# Adjusting the volume per atom of Ni3IrSi8 (R-3m) by biaxial strain in the (0001) plane

Using PBE in CP2K 2026.2, we look for the biaxial strain in the (0001) plane at which Ni3IrSi8 (R-3m) reaches a volume per atom of 14.02 Å³, allowing a deviation of 0.04 Å³. We cannot choose the setting freely, because runs are possible only at -2.4, -1.2, 0, +1.2 and +2.4 %.

The first run, at +1.2 %, gives 14.25 Å³. Our current result is too high. We know from physics that stretching a crystal usually gives it more volume. This points to -1.2 % as the next setting, and the calculation gives 13.83 Å³.

A straight line through the last two runs reaches the target at about -0.1 %. The nearest setting available is 0 %, which gives 14.02 Å³. This result is close enough to the target of 14.02 Å³, and the search stops after three runs.

The table below lists every run described above, in the order in which it was made.

| strain (%) | volume per atom (Å³) |
|---|---|
| 1.2 | 14.25 |
| -1.2 | 13.83 |
| 0 | 14.02 |